Matching a prescribed volume per atom within a set of crystals that contain lithium

Aim: a crystal among 9 crystals that contain lithium with a volume per atom of 19.97 Å³, within 0.50 Å³. Method: PET-OMat-S in UPET, one candidate at a time. For every candidate I already have the mean atomic mass:

```json
[
  {"candidate": "LiAsSe2", "structure": "R-3m", "mean atomic mass (u)": 60},
  {"candidate": "Li2BeSnS4", "structure": "I-4", "mean atomic mass (u)": 34},
  {"candidate": "Li2TaNbSe6", "structure": "P4/m", "mean atomic mass (u)": 76},
  {"candidate": "Li2Cu2SnS4", "structure": "I-42m", "mean atomic mass (u)": 43},
  {"candidate": "Li7TaO6", "structure": "R3", "mean atomic mass (u)": 23},
  {"candidate": "KLi2PS4", "structure": "I-42m", "mean atomic mass (u)": 27},
  {"candidate": "Li8VO6", "structure": "R-3", "mean atomic mass (u)": 13},
  {"candidate": "LiC", "structure": "rock salt", "mean atomic mass (u)": 9},
  {"candidate": "LiHg", "structure": "WC type", "mean atomic mass (u)": 104}
]
```

Among crystals that contain lithium, a higher mean atomic mass has mostly gone with a larger volume per atom in earlier results. I let this guide my choice.

My first calculation is for LiC. It gives 9.61 Å³. Too low. The next candidate has a higher mean atomic mass: Li2TaNbSe6 (76 u). The result is 23.48 Å³. The linear estimate points to a mean atomic mass of about 59 u. I take LiAsSe2, whose mean atomic mass of 60 u is nearest among the remaining ones, and get 20.84 Å³. The value is above the target. I move to Li2Cu2SnS4, whose mean atomic mass is lower (43 u), and obtain 20.01 Å³. The result is close enough to 19.97 Å³, so this crystal is my answer.